Finding a crystal with a chosen mean nearest-neighbour distance among crystals of four elements

Which of 10 crystals of four elements has a mean nearest-neighbour distance of 2.102 Å, within 0.020 Å? To find out, the mean nearest-neighbour distance was calculated for one candidate after another with optB88-vdW in SIESTA 5.4.2.

For each candidate, the known mean atomic mass is shown in the table below.

```
candidate    structure  mean atomic mass (u)
Ca2TiMoO6        Fm-3m                    32
Ge2BiSb3Se8       C222                    97
Ba2TiPbO6        Fm-3m                    63
Al2GaSb2As        P3m1                    74
Sr2NbGaO6        Fm-3m                    43
Ni3PtSi2Ge2         Pm                    72
CoNiPd2Si4      P2_1/m                    55
Ga4TeSeS2         P3m1                    69
LiLu4ScS8        F-43m                    72
Na2TaNbO6       P4/mmm                    42
```

Among crystals of four elements, previous results show that the mean nearest-neighbour distance is mostly larger where the mean atomic mass is higher, so the choice was guided by the mean atomic mass.

First, Na2TaNbO6 was calculated, and the result is 2.148 Å. The value is above the target, so the next candidate has a lower mean atomic mass. This is Ca2TiMoO6 (32 u), which gives 2.112 Å. Since this is within the tolerance, the search ended here with the crystal that was being looked for, having needed two runs.